Screening of crystals of 5 elements by effective electron mass

Which of 12 crystals of 5 elements has an effective electron mass of 0.489 mₑ, within 0.020 mₑ? The effective electron mass is calculated with PBEsol+D3 in SIESTA, one candidate at a time. Earlier calculations give the band gap for every candidate, as shown in the following table.

```
candidate           band gap (eV)
AlIn4SbAs3P (P1)            0.314
AlIn4SbAsP3 (P1)            0.693
Al2In4SbAs3P2 (P1)          0.404
CsKAgSbCl6 (F-43m)          1.066
AlIn4SbAs2P2 (C2)           0.480
GaAg2BTe2Se2 (C2)           0.957
Ca2MgCdI2N2 (Cmm2)          0.627
Ca2MgHgI2N2 (Cmm2)          0.762
BaLi2MgAs2O8 (P-3)          3.651
Ca2MgZnI2N2 (Cmm2)          0.607
BaLi2MgP2O8 (P-3)           5.933
GaAg2BTeSe3 (P1)            0.983
```

Earlier results for crystals of 5 elements show that those with a larger band gap mostly have a larger effective electron mass. This trend guides the choice of candidates.

The first candidate is Ca2MgHgI2N2, with an effective electron mass of 0.371 mₑ.

Below the target, the search moves to a larger band gap and takes CsKAgSbCl6 (1.066 eV). This gives 0.353 mₑ.

Against the rule of thumb, the value for CsKAgSbCl6 departs from the target. The band gap is therefore only a partial guide, and the search continues. Being below the target, this calls for a larger band gap. BaLi2MgAs2O8, at 3.651 eV, gives 0.500 mₑ.

With a result inside the tolerance, this is the crystal sought, found after three runs.